Target: a mean nearest-neighbour distance of 1.961 Å for TaPb2AsO6 (Amm2), within 0.001 Å. The setting varied is strain along [001] under uniaxial stress, and each run is carried out with PET-OMAD-S in UPET 0.3.1. No intermediate settings are available, as runs are limited to -2, -1, 0, +1 and +2 %.

We start at −1 %, which gives 1.968 Å. This is too high, and one run does not show which way to go, so a second run is made at −2 %. It gives 1.971 Å. The last two runs, joined by a straight line, point to about +1.3 %. Running at the nearest available setting, +1 %, gives 1.963 Å. A straight line through the last two runs reaches the target at about +1.8 %. The nearest available setting is +2 %, which gives 1.961 Å. This meets the target of 1.961 Å within the tolerance, which concludes the search.